Which of 12 crystals of space group P-31c that contain fluorine had a lattice parameter a of 5.216 Å, within 0.020 Å? To find out, we calculated the lattice parameter a of one candidate at a time, using PBE+U in VASP 6.6.1.

Before starting, we collected the known mean atomic mass of each candidate in a table.

| candidate | mean atomic mass (u) |
|---|---|
| BaLiNiF6 | 35.22 |
| LiVPdF6 | 30.92 |
| CaFeAgF6 | 35.31 |
| CaFeHgF6 | 45.61 |
| MgNiCuF6 | 28.95 |
| VZnAgF6 | 37.58 |
| GaNiAgF6 | 38.92 |
| SrMgMnF6 | 31.21 |
| LiInNiF6 | 32.72 |
| BaNaNiF6 | 37.00 |
| CrCdAgF6 | 42.92 |
| MnCoCuF6 | 32.38 |

From earlier results we knew that, for crystals of space group P-31c that contain fluorine, the lattice parameter a mostly rose with the mean atomic mass. So when we needed a larger lattice parameter a, we looked at candidates with a higher mean atomic mass. We started with BaNaNiF6. Its lattice parameter a was 5.654 Å. The result was above the target. We therefore picked MgNiCuF6, with a lower mean atomic mass of 28.95 u, and got 5.121 Å. We drew a straight line through the last two results. It reached the target at a mean atomic mass of about 30.38 u, so we took LiVPdF6, the closest remaining candidate at 30.92 u. It gave 5.208 Å. This was the crystal we had been looking for, so the search stopped here.